The aim is to find the pressure at which the maximum atomic spin moment of Cr2FeS4 (spinel) reaches 2.66 μB, within 0.02 μB. Calculations with PBE in VASP answer this. Only the settings 0, 2.5, 5 and 10 GPa were available for the runs.

A first calculation at 0 GPa returns 3.04 μB. Since the first setting lies at one end of the range, a result that is too high leaves only one side open. The search moves to 2.5 GPa. This run gives 2.95 μB. A straight line through the last two runs reaches the target at about 10.6 GPa. The nearest available setting is 10 GPa. It gives 2.65 μB. The result is within the tolerance. No further runs are needed.